# Finding the biaxial strain in the (001) plane that gives ScCu2 (I4/mmm) a chosen density

My aim was to find the biaxial strain in the (001) plane for which the density of ScCu2 (I4/mmm) comes to 6.490 g/cm³ with an accuracy of 0.010 g/cm³. I did this with PET-MAD-S 1.6 in UPET. Runs were possible only at -1.6, -0.8, 0, +0.8 and +1.6 %, so I had to choose from these values.

The first calculation was at +1.6 %, and the result was 6.268 g/cm³. The value so far was too low. Since stretching a crystal usually lowers its density, I moved to +0.8 %, which gave 6.326 g/cm³.

From a linear estimate based on the last two runs, the target should be at about −1.46 %. I ran the closest available setting, −1.6 %, and got 6.492 g/cm³. Since this lies within the tolerance, I took it as the final result and stopped.